For MgZnO2 (Pmmn), which biaxial strain in the (010) plane gives a minimum direct gap of 2.789 eV? Within 0.010 eV is close enough. Calculations with LDA in GPAW 26.7.0 will tell. The structures were relaxed beforehand with PBEsol. We can only run the calculations at -2, -1, 0, +1 and +2 %.

At 0 %, the starting point, the value is 2.836 eV. That is too high. One run cannot show which way to go, so we try a second setting, at +2 %. It gives 2.728 eV. A linear estimate from the last two points puts the target near +0.9 %. We run at +1 %, the closest setting on offer, and get 2.787 eV. This meets the target of 2.789 eV. We stop here.